At which share of V replaced by Ti does the density of VWN2 (Imm2) come to 11.16 g/cm³, within 0.03 g/cm³? Calculations with r2SCAN, carried out in VASP, are used to answer this. A run may be performed at each of the settings 0, 33.3, 66.7 and 100 %, but at no other setting.

The initial calculation at 0 % yields 11.58 g/cm³. The first run, at the extreme setting, gave a value that was too high, which leaves only one direction open. The run at 66.7 % comes next and yields 11.16 g/cm³. The result agrees with the target of 11.16 g/cm³ within the tolerance, so the search is complete after two runs.